The question is which of 17 crystals that contain indium has a minimum direct gap of 0.75 eV, to within 0.03 eV. The minimum direct gap is calculated for one candidate at a time with PBE+D3(BJ) in SIESTA 5.4.2.

The volume per atom of each candidate is known from earlier calculations:

```
candidate           volume per atom (Å³)
In4Se3S (Cm)                      28.900
AlIn3As3P (P3m1)                  26.578
GaInP2 (R3m)                      23.300
GaInSe2 (Pmn2_1)                  27.535
InBSbP (R3m)                      21.965
InAuCl4 (C2/m)                    24.330
InBAsP (R3m)                      19.596
AlGa3In2N6 (P3m1)                 12.850
In8As3P5 (Pm)                     27.098
AlIn7P8 (P-42m)                   25.237
GaIn3O6 (R3)                      12.312
Al2Ga2InSb5 (Imm2)                30.529
Ga3In3Se4S2 (Cm)                  25.837
In2BrN (R3m)                      23.849
Cs2InAgBr6 (Fm-3m)                33.879
In2SeS (R3m)                      28.058
In2SeS (P3m1)                     28.002
```

Earlier results for crystals that contain indium show that those with a larger volume per atom mostly have a smaller minimum direct gap, which guides the choice here. The calculation for In4Se3S, the first candidate, gives 0.33 eV. Too low. Moving to a smaller volume per atom, we try InBSbP (21.965 Å³), which gives 0.77 eV. That is the one. Two runs in all.